Our task is to find the pressure that brings the density of Ta2WC3 (C2/m) to 15.56 g/cm³, within 0.04 g/cm³. Each trial is a calculation with PET-MAD-S 1.6, run in UPET 0.3.1. The choice is restricted. Runs are possible at 0, 5, 10 and 15 GPa, and not at values in between.

Our first run is at 0 GPa. It yields 14.85 g/cm³. Here the result is too low. Since pressure raises the density, we can tell where to look rather than guess. The next run uses 5 GPa, and it yields 15.10 g/cm³. Following the straight line through the last two runs leads to about 14.2 GPa. So the next run is at 15 GPa, which yields 15.55 g/cm³. This is within the tolerance of the target, so the search ends after three runs.